This page records a search for the biaxial strain in the (11-20) plane at which the volume per atom of NiRuGe4 (R-3m) comes to 16.691 Å³, with a tolerance of 0.010 Å³. All runs use SevenNet-0 in SevenNet. We can run calculations at 0, +1, +2 and +3 % and at no other settings.

Starting at 0 %, the result is 16.652 Å³.

The value so far is too low. Since stretching a crystal usually gives it more volume, the next run moves to +1 %, which gives 16.718 Å³.

No setting meets the tolerance. The target of 16.691 Å³ lies between the results for 0 % and +1 %, which are neighbours among the available settings, but neither is close enough. The nearer of the two is +1 %, at 16.718 Å³. A straight line between the two results reaches the target at about +0.6 %.